Target: a minimum direct gap of 1.948 eV for ScAlN2 (P-6m2), within 0.004 eV. Setting varied: shear strain between [1-100] and [0001]. Each run is calculated with LDA in Quantum ESPRESSO 7.5. The set of permitted settings is limited to 0, +1.5, +3 and +4.5 %.

A first calculation at 0 % gives 1.956 eV. With the first run at an end of the range and its value too high, only one direction is left to explore. The workflow continues with +1.5 %: 1.946 eV. The target of 1.948 eV is met within the tolerance after two runs.